Screening crystals that contain aluminium by elastic constant C33

We look for a crystal with an elastic constant C33 of 176.29 GPa, within 20.00 GPa. There are 15 crystals that contain aluminium to choose from. Each candidate is calculated on its own, with PET-OMat-S in UPET. Earlier calculations give the formation energy of each candidate. The table lists them.

| candidate | formation energy (eV/atom) |
|---|---|
| HfTaAlN3 (P3m1) | -1.25 |
| Zr8Al4CN3 (P-3m1) | -1.02 |
| Al3In3As5P (P3m1) | -0.34 |
| ZrHfAl2Fe2 (P-62m) | -0.38 |
| BeAl2SiP4 (I-42m) | -0.49 |
| YAl4N5 (R-3m) | -1.19 |
| AlGaBN3 (P3m1) | -0.75 |
| AlCuBrN (R3m) | 0.03 |
| Al4CuIr (P4/mmm) | -0.35 |
| Al3Ni12Hg (P4/mmm) | -0.26 |
| Al2BiP (R3m) | -0.14 |
| Al6SbN5 (P3m1) | -1.12 |
| TaAlCoCu (P4mm) | -0.26 |
| V2Al3As3 (R32) | -0.04 |
| AlCuAg2 (I-4m2) | -0.05 |

Which candidate comes next? For crystals that contain aluminium, earlier results help. A higher formation energy there mostly means a lower elastic constant C33.

1. For AlGaBN3, the first candidate, the elastic constant C33 is 530.19 GPa.
2. Too high. We move to a higher formation energy and choose AlCuBrN, whose formation energy is 0.03 eV/atom. The result is 51.70 GPa.
3. The linear estimate for the formation energy is about -0.17 eV/atom. No crystal left matches it exactly. Al2BiP comes closest with -0.14 eV/atom and gives 104.85 GPa.
4. From the last two points, a straight line suggests a formation energy near -0.37 eV/atom. We take ZrHfAl2Fe2, which has -0.38 eV/atom. The result is 141.74 GPa.
5. A linear estimate from the last two results gives a formation energy of about -0.60 eV/atom. Among the crystals left, BeAl2SiP4 is nearest, at -0.49 eV/atom. It gives 145.67 GPa.

The search ends here without a match. From the results so far and the search rule, the wanted crystal should have a formation energy between -0.75 eV/atom and -0.49 eV/atom. No untried candidate lies in that range. The closest result was for BeAl2SiP4, with 145.67 GPa.